Problem: which of 11 crystals that contain bismuth has a minimum direct gap of 2.137 eV, to within 0.080 eV? We calculate the minimum direct gap with PBE in CP2K, one candidate at a time. The structures used here were not relaxed with the same method: they had been relaxed with rev-vdW-DF2 beforehand. The table lists the mean atomic mass of the candidates, which is known in advance.

```
candidate   structure  mean atomic mass (u)
Ba2TaBiO6        Pmm2                    76
SnBiSbTe4         R3m                   137
TaPb2BiO6        Pmm2                    90
Ge2BiSbSe5       P3m1                    97
GeBi2Te4         R-3m                   143
TaSn2BiO6        Pmm2                    72
BiSbS3           P3m1                    85
Ge2BiSbS5        P3m1                    71
Sr2TaBiO6        Pmm2                    66
AgBiNCl           R3m                    92
NbPb2BiO6        Pmm2                    81
```

Previous results for crystals that contain bismuth indicate that the minimum direct gap is mostly smaller when the mean atomic mass is higher. That helps us choose among the candidates.

1. Starting with TaSn2BiO6, we find a minimum direct gap of 1.643 eV.
2. As the value falls short of the target, the next candidate is chosen with a lower mean atomic mass. This is Sr2TaBiO6 (66 u), which yields 2.167 eV.

So this is the crystal we were looking for.